The aim is to find, among 15 germanium-doped crystals, a crystal whose substitution energy is 0.84 eV to within 0.10 eV. Candidates are calculated one after another using MACE-MPA-0 in MACE.

Previous calculations give the following distances to the site's neighbours for the candidates.

```
candidate	crystal structure	defect	mean distance to neighbours (Å)
Ta2Si	Ibam	Ge-doped, −1% biaxial strain in the (100) plane, cell of 24 atoms	2.6249
NaSn2	C2/m	Ge-doped, cell of 24 atoms	2.8098
Sc5InN6	Cmmm	Ge-doped, cell of 24 atoms	2.4849
Al2CuS4	–	Ge-doped, sheet, cell of 28 atoms	2.5065
Al4P3N	P-43m	Ge-doped, cell of 32 atoms	2.4492
GaIn3S6	R3	Ge-doped, cell of 30 atoms	2.6019
GaSb	zinc blende	Ge-doped, cell of 32 atoms	2.4892
CaSiSnO5	C2/c	Ge-doped, cell of 32 atoms	1.7760
GaIn2Te2Se	P3m1	Ge-doped, cell of 24 atoms	2.9750
Al4Ga4As5P3	Pm	Ge-doped, cell of 32 atoms	2.4699
ZnCu2SiS4	Pmn2_1	Ge-doped, cell of 32 atoms	2.2681
Al2GaP3	Cm	Ge-doped, cell of 24 atoms	2.3998
Si5SnC6	Cm	Ge-doped, cell of 36 atoms	2.0159
Ca3Hg3As2P	P3	Ge-doped, cell of 27 atoms	3.0722
Al3Ni	Cmmm	Ge-doped, cell of 32 atoms	2.7302
```

Previous calculations on germanium-doped crystals show that a lower substitution energy is mostly found together with a larger distance to the site's neighbours. The next candidate is chosen with this in mind.

Ge-doped CaSiSnO5 is calculated first. Its substitution energy is 3.37 eV. The value lies above the target. Moving to a larger distance to the site's neighbours, the next choice is Ge-doped Al2GaP3 (distance to the site's neighbours: 2.3998 Å), with the result 1.54 eV. On a linear estimate from the last two results, a distance to the site's neighbours of roughly 2.6384 Å is required. The nearest remaining candidate is Ge-doped Ta2Si, at 2.6249 Å, which yields 0.93 eV. This crystal therefore meets the requirement, and the search concludes after three runs.